Which of these 11 crystals of space group P4/mmm that contain oxygen has a minimum direct gap of 0.54 eV, within 0.10 eV? We find out by calculating one candidate after another with PBEsol+U in VASP.

Known volumes per atom of the candidates, from earlier calculations:

| candidate | volume per atom (Å³) |
|---|---|
| TiSnPb2O6 | 12.9 |
| LuScAl2O6 | 9.5 |
| Ba3CdP2O | 31.3 |
| Ba2TiSnO6 | 13.6 |
| Ba3MgP2O | 31.3 |
| Ca2TiSnO6 | 12.4 |
| WMoO6 | 13.7 |
| Sr2TiSnO6 | 12.8 |
| BaSrTi2O6 | 12.6 |
| Sr2ZrTiO6 | 13.1 |
| Ba3ZnP2O | 30.0 |

The choice is guided by earlier results for crystals of space group P4/mmm that contain oxygen, in which a larger volume per atom mostly meant a smaller minimum direct gap.

The first crystal calculated is BaSrTi2O6. Result: 2.52 eV. Since that is too high, we pick a crystal with a larger volume per atom, namely Ba3ZnP2O at 30.0 Å³. It gives 0.45 eV. That matches the target of 0.54 eV, so this crystal is the one, found after two runs.